Which of 11 crystals of space group P-4m2 has a net spin moment per atom of 0.8 μB, within 0.1 μB? The net spin moment per atom is calculated with r2SCAN+rVV10 in VASP, one candidate at a time. The geometries used here had been relaxed with PBEsol.

Previously calculated values of density of states near the Fermi level are as follows.

| candidate | DOS within 0.2 eV of the Fermi level (states/eV per atom) |
|---|---|
| MnCoNi3Pd3 | 0.57 |
| MnFeCo2Ni4 | 0.66 |
| Ca2FeMoSi2 | 0.47 |
| FeCo2Ni4Pd | 0.76 |
| MnFeNi3Pd3 | 0.51 |
| MnFeCo3Ni3 | 0.73 |
| Fe2Co3Ni3 | 0.64 |
| TiNbO4 | 0.60 |
| CrCuTe2 | 0.45 |
| MnAl2FeSn2 | 0.47 |
| Li2VSe2 | 0.28 |

In earlier results for crystals of space group P-4m2, the net spin moment per atom is mostly larger when the density of states near the Fermi level is higher. This relation is used to select the next candidate.

1. For FeCo2Ni4Pd, the first candidate, the net spin moment per atom comes out as 1.2 μB.
2. With the result too high, the search turns to a lower density of states near the Fermi level. Fe2Co3Ni3, with 0.64 states/eV per atom, gives 1.6 μB.
3. The result for Fe2Co3Ni3 moved away from the target, contrary to the working rule, so the density of states near the Fermi level does not determine the outcome alone. The search continues. Since the value exceeds the target, a crystal with a lower density of states near the Fermi level is chosen next. This is CrCuTe2, at 0.45 states/eV per atom, which gives 0.7 μB.

The search ends here, since this crystal meets the target within the tolerance.